### Step by step: choosing the share of Te replaced by Se for a wanted volume per atom in AgInTe2 (I-42d)

For AgInTe2 (I-42d), we looked for the share of Te replaced by Se at which the volume per atom was 32.369 Å³, give or take 0.300 Å³. We ran r2SCAN in VASP at one setting after another. We restricted ourselves to 0, 25, 50, 75 and 100 %, because no calculations could be carried out at any other setting.

Our first run was at 75 %. It gave 29.481 Å³. We were below the target and did not yet know the direction, so we tested 100 %. The result was 28.067 Å³.

From the last two points, a straight line gave about 24 % for the target. The nearest available setting was 25 %. It gave 32.477 Å³. This met the target of 32.369 Å³ within the tolerance, so we stopped.